Using Stillinger-Weber in LAMMPS 22 Jul 2025, we search for the biaxial strain in the (0001) plane that brings the density of CdS (wurtzite) to 4.834 g/cm³, accepting any result within 0.010 g/cm³. Only the settings -1.2, 0, +1.2 and +2.4 % are available for runs.

A first run at -1.2 % yields 4.919 g/cm³. Our current value was too high. Physics helps here: stretching a crystal usually lowers its density. That fixes the side of the next setting, 0 %, and the run there gave 4.830 g/cm³. This result is inside the tolerance, so the search is complete.